A chosen volume per atom for Bi3As5Te6 (Pm), reached by varying the biaxial strain in the (001) plane

The aim is to find the biaxial strain in the (001) plane at which Bi3As5Te6 (Pm) has a volume per atom of 30.51 Å³, to within 0.04 Å³. The runs use r2SCAN in VASP. The available settings are -2, -1, 0, +1 and +2 %, and no others.

A first run at +2 % comes out at 30.83 Å³. So far the result is too high. We know that stretching a crystal usually gives it more volume. That points to 0 %, which gives 30.43 Å³.

Since the target falls between 0 % and +2 %, we try +1 %, in between, and get 30.61 Å³. This search comes up empty. The results for 0 % and +1 %, which are next to each other, bracket 30.51 Å³, but neither is within the tolerance. 0 % gets closest, at 30.43 Å³. A straight line between them crosses the target at roughly +0.4 %.